## Selecting a crystal from crystals that contain yttrium by its longitudinal speed of sound

To find the crystal among 12 crystals that contain yttrium whose longitudinal speed of sound is 6.118 km/s, within 0.200 km/s, the candidates were calculated one by one with MACE 0.3.16 at the MACE-MPA-0 level. The mean nearest-neighbour distance of each candidate is already known from earlier calculations and is listed in the table below.

| candidate | structure | mean nearest-neighbour distance (Å) |
|---|---|---|
| Cs2Y2S3O | Pm | 2.74 |
| Y2Sc2O | P4/mmm | 2.55 |
| YCdBrO2 | P2_1/m | 2.33 |
| Y4CdAgHg2 | R-3m | 3.17 |
| YScAl2O6 | P-3m1 | 1.94 |
| YSc2Al2N5 | R3m | 2.18 |
| YNbZn2O6 | Cc | 1.98 |
| LuYAl2O6 | Pm | 1.94 |
| YSc2BiO6 | P-3m1 | 2.13 |
| YSc2Al3N6 | Cm | 2.02 |
| YNbNi2Sn2 | R3m | 2.57 |
| YTaO4 | P2_1 | 2.04 |

Previous results for crystals that contain yttrium reveal a tendency for a larger mean nearest-neighbour distance to accompany a lower longitudinal speed of sound, and the candidates were chosen with this in mind.

The search begins with Y2Sc2O, for which the calculation gives 5.648 km/s. The value is below the target, so the search moves to a candidate with a smaller mean nearest-neighbour distance. This is YCdBrO2, whose mean nearest-neighbour distance is 2.33 Å, and it gives 3.733 km/s. This does not fit the rule of thumb, since the result for YCdBrO2 is further from the target, which means that more than the mean nearest-neighbour distance is involved, and the search continues. Since the result is too low, I chose a crystal with a smaller mean nearest-neighbour distance next, namely YScAl2O6 (1.94 Å), and it gives 8.315 km/s. A straight line through the last two results puts the target at a mean nearest-neighbour distance of about 2.13 Å. Of the remaining candidates, YSc2BiO6 comes closest with 2.13 Å, and it gives 6.119 km/s. This meets the target of 6.118 km/s within the tolerance, so the search ends with this crystal after four runs.